What we set out to find was the biaxial strain in the (010) plane that brought the density of MgSiN2 (Pna2_1) to 3.112 g/cm³ within 0.006 g/cm³, using LDA calculations in CP2K. Only the settings 0, +1, +2 and +3 % are admissible for the calculations.

To begin with we ran at 0 %, and the result was 3.184 g/cm³. At this point the value was too high. We knew that stretching a crystal usually lowers its density, so we moved to +2 %, which gave 3.108 g/cm³. That landed within the tolerance, which ended the search.